### Picking a crystal by electron affinity from films that contain indium

Question: which of the 11 films that contain indium has an electron affinity of 4.8 eV, within 0.1 eV? I calculate the electron affinity with PBE in GPAW, one candidate at a time. Before these calculations I had relaxed all crystal structures with r2SCAN.

For each candidate the band gap is already known from earlier calculations, as follows.

| candidate | crystal structure | film | band gap (eV) |
|---|---|---|---|
| InCl(001) | Cmcm | 13.4 Å | 1.76 |
| AlInP2(100) | Pmn2_1 | 4.0 Å | 2.13 |
| InN(10-10) | wurtzite | 12.4 Å | 0.27 |
| InAs(110) | zinc blende | 10.7 Å | 0.71 |
| AlGaIn2P4(010) | Cm | 8.1 Å | 1.44 |
| In3SbP2(010) | Imm2 | 12.9 Å | 0.47 |
| Al2InAs3(11-20) | P3m1 | 8.2 Å | 1.23 |
| InAlN2(100) | Pna2_1 | 8.6 Å | 1.02 |
| In3AsPN(010) | Cm | 8.1 Å | 0.85 |
| In3As2N(100) | I-4m2 | 4.1 Å | 0.30 |
| In2SbP(11-20) | P3m1 | 4.4 Å | 1.67 |

For films that contain indium, earlier results suggest that the electron affinity is mostly smaller where the band gap is larger. I pick candidates on that basis.

The first crystal I calculate is In2SbP(11-20), with an electron affinity of 3.4 eV. Too low. I switch to a smaller band gap, choosing In3As2N(100) at 0.30 eV: 4.3 eV. That is below the target. I move to a smaller band gap and take InN(10-10) (0.27 eV), which gives 4.8 eV. This is the crystal I was looking for, and the search ends after three runs.